This entry searches 10 films that contain magnesium for one with an ionisation energy of 5.7 eV, allowing 0.1 eV. I calculate candidates in turn with PBEsol, using VASP. Earlier calculations provide the band gap for all candidates, listed here.

| candidate | crystal structure | film | band gap (eV) |
|---|---|---|---|
| Mg3Te2S(11-20) | P3m1 | 10.9 Å | 2.26 |
| Mg2Zn3Se2S3(11-20) | R3m | 3.9 Å | 2.92 |
| MgZnCdP2(11-20) | – | 8 Å, Cd at the surface | 0.33 |
| MgTe(10-10) | wurtzite | 7.9 Å | 2.48 |
| MgZn2Hg2Te5(100) | I-4m2 | 6.7 Å | 0.91 |
| MgPbSeS(11-20) | R3m | 8.0 Å | 1.73 |
| MgZn2SeS2(11-20) | P3m1 | 3.9 Å | 2.79 |
| MgZn2S3(11-20) | P3m1 | 5.8 Å | 2.64 |
| Mg4ZnO5(100) | – | 13 Å, Mg at the surface | 0.19 |
| MgSiN2(010) | Pna2_1 | 12.9 Å | 3.01 |

For films that contain magnesium, earlier results suggest that a larger band gap mostly goes with a higher ionisation energy, and the choice of candidates follows this.

1. The first candidate is MgZn2SeS2(11-20), and its ionisation energy comes out as 6.1 eV.
2. The result is above the target. I turn to a crystal with a smaller band gap, Mg3Te2S(11-20) (2.26 eV), which gives 5.7 eV.

This is the crystal that was looked for, so the search ends here.